A search among films that contain aluminium for a given ionisation energy

The search covers 13 films that contain aluminium, with a target ionisation energy of 5.64 eV and a tolerance of 0.08 eV. The ionisation energy of one candidate at a time is calculated with r2SCAN in VASP. The band gap of each candidate is known from earlier calculations and is listed below.

| candidate | crystal structure | film | band gap (eV) |
|---|---|---|---|
| Al2GaAs3(11-20) | P3m1 | 6.0 Å | 0.62 |
| AlGa2As3(010) | Cmc2_1 | 6.9 Å | 1.66 |
| AlInSbP(11-20) | R3m | 8.5 Å | 1.39 |
| ZnAlAsSe(11-20) | R3m | 8.0 Å | 2.24 |
| K2NaAlF6(110) | Fm-3m | 5.7 Å | 6.34 |
| Al2InP3(11-20) | P3m1 | 8.0 Å | 1.76 |
| AlGaInAs3(010) | Imm2 | 10.3 Å | 1.06 |
| AlGa2Sb2As(100) | Imm2 | 6.4 Å | 0.18 |
| Sc2AlN3(001) | C2/m | 17.7 Å | 1.01 |
| AlSb(11-20) | wurtzite | 4.4 Å | 1.77 |
| AlGa4Sb2As3(11-20) | R3m | 6.2 Å | 0.45 |
| YAlO3(11-20) | R-3c | 10.6 Å | 4.75 |
| AlInO3(11-20) | R3m | 8.1 Å | 2.10 |

In earlier results for films that contain aluminium, the ionisation energy is mostly higher when the band gap is larger. This relation is used to select the next candidate.

For Al2InP3(11-20), the first candidate, the ionisation energy comes out as 5.83 eV. Since the value exceeds the target, a crystal with a smaller band gap is chosen next. This is AlInSbP(11-20), at 1.39 eV, which gives 5.31 eV. A straight line through the last two results puts the target at a band gap of about 1.62 eV. Of the remaining candidates, AlGa2As3(010) comes nearest (1.66 eV) and gives 5.36 eV. Outcome of the screening: no match. Expected range of band gap, from the results and the search rule: 1.66 eV to 1.76 eV. Untried candidates in that range: none. Closest computed value: 5.83 eV, for Al2InP3(11-20).